# Selecting a crystal from crystals of space group I4/mmm by its maximum zone-centre phonon frequency without LO shift

To find the crystal among 9 crystals of space group I4/mmm whose maximum zone-centre phonon frequency without LO shift is 674.4 cm⁻¹, within 50.0 cm⁻¹, the candidates were calculated one by one with VASP at the PBEsol level.

The following table summarises the mean nearest-neighbour distance of each candidate as known from earlier calculations.

| candidate | mean nearest-neighbour distance (Å) |
|---|---|
| Sr2ZrO4 | 2.160 |
| Sn4PbTe4Se | 3.085 |
| TiH2 | 1.895 |
| Na2HgSe2 | 2.659 |
| BaN2 | 1.709 |
| AlIn4N5 | 2.184 |
| Ca3SeO2 | 2.374 |
| Cu3BrCl2 | 2.454 |
| Sr2MoO4 | 2.120 |

The choice of candidates was guided by earlier results for crystals of space group I4/mmm, which show that those with a larger mean nearest-neighbour distance mostly have a lower maximum zone-centre phonon frequency without LO shift.

I started with Na2HgSe2, and its maximum zone-centre phonon frequency without LO shift comes out as 256.6 cm⁻¹. This is too low, so the next candidate should have a smaller mean nearest-neighbour distance: Ca3SeO2, with a mean nearest-neighbour distance of 2.374 Å, which gives 413.6 cm⁻¹. A straight line through the last two results puts the target at a mean nearest-neighbour distance of about 1.901 Å. Of the remaining candidates, TiH2 comes closest with 1.895 Å, and it gives 1372.0 cm⁻¹. From a linear estimate based on the last two results, the target lies at a mean nearest-neighbour distance of about 2.244 Å. I therefore chose AlIn4N5, the nearest remaining candidate with 2.184 Å, which gives 712.7 cm⁻¹. This meets the target of 674.4 cm⁻¹ within the tolerance, so the search ends with this crystal after four runs.